# On the shear strain between [110] and [001] at which K2ZrWO6 (P4/mmm) attains a set mean nearest-neighbour distance

Sought: the shear strain between [110] and [001] at which the mean nearest-neighbour distance of K2ZrWO6 (P4/mmm) reaches 2.122 Å, within 0.001 Å. This is answered by calculations with PBEsol in VASP 6.6.1. Only the settings 0, +1.5, +3 and +4.5 % can be used for runs.

The first run is made at 0 %. Result: 2.130 Å. The result from the first run, made at one end of the settings, is too high. The search is thus confined to one side, and +1.5 % follows. The value obtained is 2.128 Å. Progress was made in the right direction, but more is needed. A run at +4.5 % gives 2.122 Å. This result lies within the tolerance, so no further runs are needed. Total: three runs.